**Searching over the strain along [010] under uniaxial stress for a chosen band gap of AlInO3 (Cc)**

Using HSE06@PBE in GPAW, I searched for the strain along [010] under uniaxial stress at which AlInO3 (Cc) has a band gap of 3.773 eV, within 0.005 eV. The crystal structures had been relaxed with PBE before these calculations. The available runs are at -1.5, 0, +1.5 and +3 %, and computing at any other setting was not possible.

First try: 0 %, which gives 3.804 eV. That is too high, and one run doesn't show which way to go, so the second run is at +3 %. It gives 3.734 eV. From a linear estimate through the last two runs, the target should be near +1.3 %. The closest available setting, +1.5 %, gives 3.772 eV. That is within tolerance of the target, so the search stops here.